Search for Ca2FeClO3 (single layer): at what biaxial strain in its plane is the maximum atomic spin moment equal to 3.40 μB, within 0.01 μB? Each run is a PBE calculation in VASP. Runs are available only at -2, -1, 0, +1 and +2 %.

First run: 0 %, giving 3.44 μB. Too high. A second run at -1 % shows which way to go. It gives 3.40 μB. That is close enough to 3.40 μB. Search done after two runs.